## Finding the biaxial strain in the (001) plane that gives ZrNbN2 (P4/mmm) the wanted Fermi velocity

At which biaxial strain in the (001) plane does the Fermi velocity of ZrNbN2 (P4/mmm) come to 8.469 ×10⁵ m/s, within 0.030 ×10⁵ m/s? Calculations with revPBE in VASP answer this. Runs can only be set up at the following settings: -4.5, -3, -1.5 and 0 %.

A first calculation at 0 % yields 8.300 ×10⁵ m/s. Since the starting setting was an extreme one and its result came out too low, the search can only move in one direction. Trying -3 % gives 8.720 ×10⁵ m/s.

A straight line through the last two runs reaches the target at about -1.2 %. The nearest available setting is -1.5 %, which gives 8.461 ×10⁵ m/s. That is close enough to 8.469 ×10⁵ m/s to lie within the tolerance, so the search stops after three runs.